The band gap of 15 crystals that contain selenium is calculated one candidate at a time, with r2SCAN in VASP, until one reaches 0.42 eV within 0.05 eV. Geometries come from a prior relaxation with PBEsol. For all candidates the mean atomic mass is known and listed below.

```
candidate         structure  mean atomic mass (u)
HgPbTeSe                R3m                   154
CdSn2Pb3Te4Se2         Cmmm                   137
Sn2SeS               P2_1/c                    87
Cd2TeSe               P-4m2                   108
ZnSe                    R3m                    72
CuBiSeO              P4/nmm                    92
Pb4SeS3               Pm-3m                   125
PtSn3Se4S4             C2/m                    83
Hf3TeSe4S                Cm                   112
LiZr2BiSe6             Pmm2                    87
HgSe            zinc blende                   140
ZnHgTeSe                R3m                   118
Mg2Cd4HgSe7             R3m                    89
Pt3Te2Se2S2              P1                   118
Mn2SeS                 R-3m                    55
```

For crystals that contain selenium, earlier results link a higher mean atomic mass to a smaller band gap in most cases. The choice follows this rule.

Starting with ZnHgTeSe gives a band gap of 0.00 eV. The value falls short of the target, so the next candidate has a lower mean atomic mass. CuBiSeO, at 92 u, gives 0.66 eV. Drawing a straight line through the two most recent results points to a mean atomic mass of roughly 101 u. Among the candidates left, Cd2TeSe lies closest, at 108 u, and its calculation returned 0.98 eV. The rule of thumb fails for Cd2TeSe, whose result lies further from the target. The mean atomic mass is not the only factor. Since the value exceeds the target, a candidate with a higher mean atomic mass is chosen, namely Hf3TeSe4S (112 u). The calculation yields 0.44 eV. This meets the target within the tolerance, so the search ends here with this crystal.